# Tuning the volume per atom of Ta2W2Mo3 (C2/m) by biaxial strain in the (001) plane

For Ta2W2Mo3 (C2/m), which biaxial strain in the (001) plane gives a volume per atom of 16.288 Å³, within 0.020 Å³? Each run is a PET-OMat-S calculation in UPET 0.3.1. Only the following settings are available: -2.4, -1.6, -0.8 and 0 %.

The search begins at -0.8 %, with a result of 16.391 Å³. Because stretching a crystal usually gives it more volume and the current value is too high, the next setting to try is -1.6 %. This yields 16.284 Å³. The tolerance is met. The search stops here. By interpolation, the value would be exactly 16.288 Å³ at about -1.570 %.